Screening the maximum atomic spin moment of films with (001) faces that contain nickel

Among 10 films with (001) faces that contain nickel, we seek one whose maximum atomic spin moment is 2.896 μB within 0.090 μB, calculating candidates one by one with PBEsol in VASP 6.6.1. Earlier calculations provide the mean nearest-neighbour distance of all candidates, as summarized below.

| candidate | crystal structure | film | mean nearest-neighbour distance (Å) |
|---|---|---|---|
| Ni5Pd(001) | P2/m | 18.3 Å | 2.4569 |
| FeNi2Ru(001) | – | 8 Å, Ru at the surface | 2.4024 |
| Ni3Pt2(001) | C2/m | 4.1 Å | 2.4734 |
| AlNiRu(001) | Cmcm | 3.8 Å | 2.4669 |
| Ni3Ru2(001) | – | 9 Å, Ru at the surface | 2.4487 |
| NiPd(001) | – | 9 Å, Pd at the surface | 2.4939 |
| NiCu2(001) | – | 11 Å, Ni at the surface | 2.4754 |
| Ni2Pd(001) | C2/c | 4.2 Å | 2.4575 |
| Al2NiPt3(001) | – | 7 Å, Ni at the surface | 2.5077 |
| FeNi(001) | C2/m | 12.8 Å | 2.3931 |

The choice is guided by earlier results for films with (001) faces that contain nickel: in these, a larger mean nearest-neighbour distance mostly comes with a smaller maximum atomic spin moment.

The search opens with AlNiRu(001), at 0.746 μB. A value that is too low calls for a smaller mean nearest-neighbour distance, so FeNi(001), whose mean nearest-neighbour distance is 2.3931 Å, is calculated next, giving 2.874 μB. This crystal meets the target of 2.896 μB, so the search ends after two runs.